# Searching among crystals that contain niobium for a chosen formation energy

There are 8 crystals that contain niobium to choose from, and the target is a formation energy of -1.20 eV/atom, within 0.02 eV/atom. Each candidate gets its own r2SCAN+D3(BJ) calculation in the unnamed plane-wave code. Already on hand for all candidates is the mean atomic mass, given below.

```
candidate         mean atomic mass (u)
NbSnS4 (P-6m2)                      57
HfNb3N4 (I4/mmm)                    64
NbWS4 (P-6m2)                       67
NbCl5 (I4/m)                        45
Nb3SeS5 (R3)                        58
NbWTe2S2 (P-6m2)                    99
TaNbS4 (P-6m2)                      67
NbWMo2Se8 (Pmm2)                    92
```

Guided by earlier results for crystals that contain niobium, the search relies on the finding that those with a higher mean atomic mass mostly show a higher formation energy.

1. Starting with NbCl5, the calculation gives -1.45 eV/atom.
2. Below the target, then. Next in line is Nb3SeS5, chosen for its higher mean atomic mass of 58 u, and it gives -1.20 eV/atom.

This crystal fits, and the search ends here.